### Search among films that contain phosphorus for a target electron affinity

An electron affinity of 3.91 eV, within 0.09 eV, is the target of this search among 10 films that contain phosphorus. For each candidate, the electron affinity is obtained from a separate HSE06 calculation in the unnamed code. The crystal structures used here had been relaxed beforehand with r2SCAN.

The following table lists the band gap of every candidate, as known from earlier calculations.

```json
[
  {"candidate": "RuPSe(010)", "crystal structure": "P2_1/c", "film": "5.9 Å", "band gap (eV)": 0.6},
  {"candidate": "Ba2Sr2P2O(100)", "crystal structure": "I4/mmm", "film": "4.8 Å", "band gap (eV)": 1.1},
  {"candidate": "Ga2In3As3P2(11-20)", "crystal structure": "R3m", "film": "8.2 Å", "band gap (eV)": 1.8},
  {"candidate": "AlP(10-10)", "crystal structure": "wurtzite", "film": "16.7 Å", "band gap (eV)": 2.5},
  {"candidate": "Sc2BiP(11-20)", "crystal structure": "P6_3/mmc", "film": "5.7 Å", "band gap (eV)": 0.3},
  {"candidate": "CsCd4P3(11-20)", "crystal structure": "R-3m", "film": "10.9 Å", "band gap (eV)": 0.8},
  {"candidate": "In6SbAs2P3(10-10)", "crystal structure": "P31m", "film": "19.5 Å", "band gap (eV)": 1.1},
  {"candidate": "Al3GaP2N2(11-20)", "crystal structure": "P3m1", "film": "7.0 Å", "band gap (eV)": 2.3},
  {"candidate": "SrCaCu2P2(11-20)", "crystal structure": "P-3m1", "film": "8.0 Å", "band gap (eV)": 1.3},
  {"candidate": "RhP2(100)", "crystal structure": "P2_1/c", "film": "15.8 Å", "band gap (eV)": 0.3}
]
```

The choice of candidates is guided by earlier results for films that contain phosphorus, in which a larger band gap mostly goes with a smaller electron affinity. For RuPSe(010), the first candidate, the calculated electron affinity is 4.55 eV. A larger band gap is sought in the next candidate because the last result lies above the target. This leads to Ba2Sr2P2O(100), with 1.1 eV, which gives 1.35 eV. From the last two results, a linear estimate points to a band gap of roughly 0.7 eV. Among those left, CsCd4P3(11-20) is closest with 0.8 eV. It returns 3.48 eV. The search was ended at this stage. According to the guiding rule and the values computed so far, a band gap between 0.6 eV and 0.8 eV would be required. None of the untried candidates has a band gap in that range. The closest value, 3.48 eV, was obtained for CsCd4P3(11-20).